At which biaxial strain in the (001) plane does the volume per atom of CoNiSi4 (P4/mmm) reach 12.984 Å³, within 0.020 Å³? Runs with PBEsol in SIESTA answer this. Only the settings -2, -1, 0, +1 and +2 % are available for calculation, and no values in between can be run.

The first run, at +1 %, gives 12.861 Å³.

It is known that stretching a crystal usually gives it more volume. Because the current value is too low, the next run used +2 % and obtained 12.974 Å³.

This is within the tolerance. The search is complete after two runs.